## Log: density of NaZnHCl2 (Pmmm) as a function of pressure

Target for NaZnHCl2 (Pmmm): a density of 3.814 g/cm³, within 0.050 g/cm³. I change the pressure and calculate each setting with PBE in GPAW. My runs have to be done at one of 0, 5, 10, 15 and 20 GPa.

The first run, at 10 GPa, gives 3.594 g/cm³.

Result is too low. From physics, pressure raises the density. Next I ran 15 GPa, and it gave 3.800 g/cm³. That matches 3.814 g/cm³ within tolerance. Done.